### Finding the biaxial strain in the (0001) plane that gives MnTe (NiAs type) a chosen volume per atom

At which biaxial strain in the (0001) plane does the volume per atom of MnTe (NiAs type) reach 22.300 Å³, to within 0.040 Å³? Calculations with LDA in CP2K are used to find out. Runs are possible at 0, +1.2, +2.4 and +3.6 % and at no other settings.

Starting at 0 %, we obtain 21.521 Å³.

So far the result is too low. Given that stretching a crystal usually gives it more volume, the setting on the side indicated is +2.4 %, and it yields 22.048 Å³.

Drawing a straight line through the last two results, we expect the target at about +3.5 %. The nearest setting we can use is +3.6 %. It gives 22.296 Å³.

That is close enough to the target to count, and the search ends here.